We ask at which biaxial strain in the (001) plane the minimum direct gap of MgZn3S4 (Pmm2) reaches 2.113 eV, within 0.010 eV, and answer this with PBE calculations in GPAW. Runs are available at 0, +1, +2 and +3 % and at no other settings.

Beginning at 0 %, we find 2.268 eV. Because the first run was already at a limit of the range and came out too high, the remaining choices all fall on one side. +2 % was next in line and produced 2.120 eV. This is close enough to 2.113 eV to satisfy the tolerance, and the search stops at this point.